### Electron affinity among films with (10-10) faces

For 14 films with (10-10) faces, the electron affinity is not yet known. The crystal that reaches 3.82 eV, within 0.09 eV, is located by calculating the candidates successively with PBE+D3(BJ) in CP2K. The crystal structures had previously been relaxed with PBEsol, and these calculations were made on the relaxed structures. Earlier calculations provide the band gap for every candidate. These values are given in the following table.

| candidate | crystal structure | film | band gap (eV) |
|---|---|---|---|
| Ba3Cl5F(10-10) | – | 14 Å, F at the surface | 4.91 |
| Ba3BrCl5(10-10) | – | 14 Å, Br at the surface | 4.46 |
| ZnTe(10-10) | wurtzite | 11.1 Å | 1.71 |
| Ba3ICl5(10-10) | – | 14 Å, I at the surface | 3.59 |
| AlGa3In2N6(10-10) | P31m | 9.9 Å | 1.25 |
| SiC(10-10) | P6_3mc | 10.7 Å, H-capped | 2.67 |
| BaCl2(10-10) | – | 14 Å, Cl at the surface | 4.71 |
| BaNaBi(10-10) | P-62m | 14.8 Å | 0.37 |
| Al2GaInO6(10-10) | P-3m1 | 11.0 Å | 1.67 |
| ZnO(10-10) | wurtzite | 5.6 Å | 1.35 |
| Ge3Sn(10-10) | P-3m1 | 3.6 Å, H-capped | 1.13 |
| AlN(10-10) | wurtzite | 10.8 Å | 2.65 |
| CdPbS2(10-10) | R-3m | 4.6 Å | 1.41 |
| GaAs(10-10) | wurtzite | 13.9 Å | 0.84 |

Earlier results for films with (10-10) faces show that those with a larger band gap mostly have a smaller electron affinity. This guides the choice of candidates. ZnTe(10-10) is calculated first and gives 3.38 eV. The value lies below the target. The search therefore turns to GaAs(10-10), whose band gap of 0.84 eV is smaller, and obtains 3.86 eV. Since this result is within the tolerance, the crystal in question is the one looked for.